This search looks for a crystal among 13 crystals of space group P2/m that contain tin whose bulk modulus comes to 93.9 GPa, to within 6.0 GPa. Each is calculated in turn with SevenNet-l3i5 in SevenNet.

For each candidate, volume per atom is already known from earlier calculations:

```json
[
  {"candidate": "HfZn4SnO8", "volume per atom (Å³)": 12.1},
  {"candidate": "Sn6Se5S", "volume per atom (Å³)": 27.3},
  {"candidate": "Ni2CuAgSn4", "volume per atom (Å³)": 19.4},
  {"candidate": "CoCuAu2Sn4", "volume per atom (Å³)": 20.7},
  {"candidate": "CuAgAu2Sn4", "volume per atom (Å³)": 22.7},
  {"candidate": "Mg4HfSnO8", "volume per atom (Å³)": 11.6},
  {"candidate": "Cu3AuSn4", "volume per atom (Å³)": 20.4},
  {"candidate": "ScGaSnO5", "volume per atom (Å³)": 12.9},
  {"candidate": "HfSiSn2O8", "volume per atom (Å³)": 11.4},
  {"candidate": "Mg4ZnSnO6", "volume per atom (Å³)": 11.0},
  {"candidate": "Si2GeSnO8", "volume per atom (Å³)": 9.4},
  {"candidate": "HfGeSn2O8", "volume per atom (Å³)": 11.9},
  {"candidate": "Ni3AuSn4", "volume per atom (Å³)": 18.8}
]
```

Earlier results on crystals of space group P2/m that contain tin show a trend: where volume per atom is larger, bulk modulus is mostly lower. Candidates are chosen with this in mind. Run 1, CuAgAu2Sn4: 67.4 GPa. The result is below target, so Cu3AuSn4, with a smaller volume per atom of 20.4 Å³, is next. It gives 73.9 GPa. The last two points, joined by a straight line, reach the target at volume per atom ≈ 13.3 Å³. Next ScGaSnO5 (12.9 Å³): 136.2 GPa. Linear estimate: volume per atom near 18.0 Å³. Ni3AuSn4, at 18.8 Å³, is nearest among those left and gives 103.5 GPa. Result too high. Next candidate Ni2CuAgSn4, volume per atom 19.4 Å³, larger than before. Result 76.2 GPa. After five runs, the search stops here. The trend in the results and the search rule place the wanted volume per atom between 18.8 Å³ and 19.4 Å³, and no untried crystal has a value there. The nearest was Ni3AuSn4's, at 103.5 GPa.